For Nb2Co7 (C2/m), the biaxial strain in the (100) plane is sought at which the net spin moment per atom comes to 0.590 μB, within 0.006 μB. Each run is a calculation with PBEsol in GPAW. The set of settings at which calculations were possible is limited to -1.6, -0.8, 0, +0.8 and +1.6 %.

At 0 %, the initial run yields 0.616 μB.

As the value is too high and the direction of change is not yet known, a further calculation is performed at -0.8 %. It gives 0.587 μB.

With this result inside the tolerance, the search is complete after two runs.